The question here is at which pressure the lattice parameter a of Cd3Te2Se (P-3m1) reaches 4.209 Å, within 0.005 Å. I answer it with calculations using PET-MAD-S 1.6 in UPET 0.3.1. The calculations can be set up at 0, 1.5, 3 and 4.5 GPa, and at no other settings.

I start at 4.5 GPa, which gives 4.107 Å.

The value so far is too low. Since pressure usually shortens the lattice parameters, the next run moves to 3 GPa, which gives 4.136 Å.

A linear estimate from the last two points puts the target near -0.8 GPa. I run at 0 GPa, the closest setting, and get 4.206 Å.

With 4.206 Å at 0 GPa, the target of 4.209 Å is met. The search used three runs.